**Searching crystals of space group C2 for a target electronic permittivity**

We look for a crystal with an electronic permittivity of 6.53, allowing 0.07, among 10 crystals of space group C2. One candidate at a time is calculated with PBEsol in VASP.

For each candidate, the minimum direct gap is already known from previous calculations:

| candidate | minimum direct gap (eV) |
|---|---|
| Ti2GeO6 | 3.860 |
| AgAsO2 | 2.506 |
| GeC3O8 | 4.201 |
| Ti3GeO8 | 3.557 |
| NaCuH2Se2 | 2.149 |
| KLiTa2O6 | 4.343 |
| LaYSi2O7 | 4.764 |
| Li2Ga2TeSe3 | 1.951 |
| TiSn2O6 | 2.978 |
| Si3CO8 | 5.837 |

Within crystals of space group C2, the electronic permittivity has mostly been lower where the minimum direct gap is larger, according to earlier results. This rule, limited to crystals of space group C2, steers the choice of candidates. The first calculation, for KLiTa2O6, gives an electronic permittivity of 3.75. Since the result lies below the target, we turn to a crystal with a smaller minimum direct gap. This is Li2Ga2TeSe3, at 1.951 eV, and it gives 6.49. This crystal meets the target of 6.53, and the search stops after two runs.